Search among 12 crystals that contain bromine for a band gap of 3.27 eV within 0.10 eV, calculating one candidate at a time with PBE in GPAW.

Mean nearest-neighbour distance for each candidate, from earlier calculations:

```json
[
  {"candidate": "CsLiBr2 (P4/nmm)", "mean nearest-neighbour distance (Å)": 2.87},
  {"candidate": "CuBr (wurtzite)", "mean nearest-neighbour distance (Å)": 2.48},
  {"candidate": "Rb2SrSnBr6 (P2_1/c)", "mean nearest-neighbour distance (Å)": 3.11},
  {"candidate": "Rb2IBr (P4/mmm)", "mean nearest-neighbour distance (Å)": 3.74},
  {"candidate": "K2ReBr3Cl3 (R3m)", "mean nearest-neighbour distance (Å)": 2.70},
  {"candidate": "Sr2AgCBr (P4/mmm)", "mean nearest-neighbour distance (Å)": 2.64},
  {"candidate": "K2Au2I3Br3 (Fmm2)", "mean nearest-neighbour distance (Å)": 2.77},
  {"candidate": "MgCuAsBr (P4/mmm)", "mean nearest-neighbour distance (Å)": 2.64},
  {"candidate": "CsTlBrCl (P4mm)", "mean nearest-neighbour distance (Å)": 3.21},
  {"candidate": "NiAgAsBr (R3m)", "mean nearest-neighbour distance (Å)": 2.53},
  {"candidate": "Rb2InAuBr6 (Fm-3m)", "mean nearest-neighbour distance (Å)": 2.99},
  {"candidate": "Al2PBr (R-3m)", "mean nearest-neighbour distance (Å)": 2.66}
]
```

The choice is guided by earlier results for crystals that contain bromine: where the mean nearest-neighbour distance is larger, the band gap is mostly larger.

Start with CsTlBrCl. Its band gap is 2.94 eV.

That is too low, so the next candidate has a larger mean nearest-neighbour distance: Rb2IBr, with 3.74 Å. It gives 3.27 eV.

This crystal lies within tolerance of the target, and the search is complete.